Which of the crystals of two elements has the wanted density

Which of these 12 crystals of two elements has a density of 2.884 g/cm³, within 0.400 g/cm³? The density is calculated with PBE in the unnamed plane-wave code, one candidate at a time. Below is the mean atomic mass of each candidate, known beforehand.

```
candidate    structure  mean atomic mass (u)
CdBr6            Im-3m                 84.55
GaSb            P4/mmm                 95.74
ReBi       zinc blende                197.59
ReBi2            Pn-3m                201.39
Ga2I       cubic Laves                 88.78
BeC3        Cu3Au type                 11.26
Si4C             Im-3m                 24.87
Au2W             Pn-3m                192.59
WTe            WC type                155.72
W5C               I4/m                155.20
Fe2F              Pnnm                 43.56
W2I3             P-3m1                149.68
```

For crystals of two elements, earlier results point to a simple pattern: the mean atomic mass and the density tend to rise together. A higher mean atomic mass mostly means a higher density, and the choice follows from that. Starting with ReBi2, the calculation gives 9.460 g/cm³. To bring the value down, a crystal with a lower mean atomic mass is needed. GaSb, with a mean atomic mass of 95.74 u, gives 6.334 g/cm³. Too high. Moving to a lower mean atomic mass, the next choice is Fe2F (43.56 u), which yields 5.883 g/cm³. That is too high, so the next candidate has a lower mean atomic mass: BeC3, with 11.26 u. It gives 2.736 g/cm³. That is close enough to 2.884 g/cm³, which makes this the crystal the search was after.